Selection of a crystal by elastic constant C44 from crystals of space group I4/mmm that contain cadmium

Among 9 crystals of space group I4/mmm that contain cadmium, the search looks for an elastic constant C44 of 15.12 GPa, allowing 0.90 GPa. Each candidate is calculated separately with PET-MAD-S 1.6 in UPET 0.3.1.

Known values of the volume per atom, from previous calculations, for all candidates:

```
candidate   volume per atom (Å³)
Zn2CdBr4F2                24.499
Cd                        22.345
Rb2CdI2Cl2                36.271
ZnCd2Br4F2                29.821
Rb2CdI4                   45.869
Cd4PbS5                   21.540
Cd2SnTe3                  29.489
ZnCd2N2                   14.402
Cd2PbF6                   14.315
```

Earlier results for crystals of space group I4/mmm that contain cadmium show that those with a larger volume per atom mostly have a lower elastic constant C44. This guides the choice of candidates.

First, ZnCd2N2 is calculated. Result: 27.01 GPa. Since the value is above the target, the search moves to a larger volume per atom. Zn2CdBr4F2, at 24.499 Å³, yields 7.91 GPa. By a linear estimate, the target corresponds to a volume per atom of about 20.688 Å³. Among the remaining crystals, Cd4PbS5 at 21.540 Å³ is closest. It gives 30.01 GPa. Linear estimate from the last two results: a volume per atom of about 23.534 Å³. The closest remaining candidate is Cd, at 22.345 Å³. Result: 14.54 GPa. The search ends with this crystal.